The task is to find the pressure at which the volume per atom of TaNbRu2 (P4mm) reaches 15.562 Å³, within 0.030 Å³. Calculations with PET-MAD-S 1.6 in UPET 0.3.1 answer this. Calculations are available only at 0, 2, 4 and 8 GPa.

The first run is at 0 GPa. It gives 15.892 Å³. A result that is too high calls for a change of setting. The change is chosen because pressure lowers the volume per atom. 2 GPa is taken next. It yields 15.730 Å³. By a straight line through the last two results, the target lies at about 4.1 GPa. Of the available settings, 4 GPa is nearest. It yields 15.571 Å³. The target of 15.562 Å³ is reached within the tolerance. The search ends after three runs.